The question is at which biaxial strain in the (001) plane the volume per atom of Y3BePS4 (P-43m) reaches 22.46 Å³, within 0.04 Å³. This can be answered with calculations using PET-MAD-S 1.6 in UPET 0.3.1. Runs can be set up at -4.5, -3, -1.5 and 0 %, but not at any setting other than these.

At 0 % the result is 22.71 Å³. So far the result is too high, and because stretching a crystal usually gives it more volume, the search moves to -3 %. That run gives 22.21 Å³. The linear estimate from the last two runs is about -1.5 %. The nearest setting I can use is -1.5 %, and it gives 22.47 Å³. That falls within the tolerance around the target, which ends the search.

The full list of runs, in the order they were carried out, is below.

\begin{tabular}{lr}
\hline
strain (\%) & volume per atom (Å³) \\
\hline
0 & 22.71 \\
-3 & 22.21 \\
-1.5 & 22.47 \\
\hline
\end{tabular}